The question is at which thickness of a film with (111) faces the net spin moment per atom of Fe (bcc) comes to 2.57 μB, within 0.01 μB. It is settled by PW91 calculations run in SIESTA. Relaxation was done separately, with PBE, ahead of these calculations. Possible settings: 4.9, 7.3, 9.8 and 12.2 Å only.

At 7.3 Å the result is 2.65 μB. That is too high, and one run does not show which way to go, so a second run is made at 9.8 Å. It gives 2.57 μB. This is within the tolerance, so the search ends.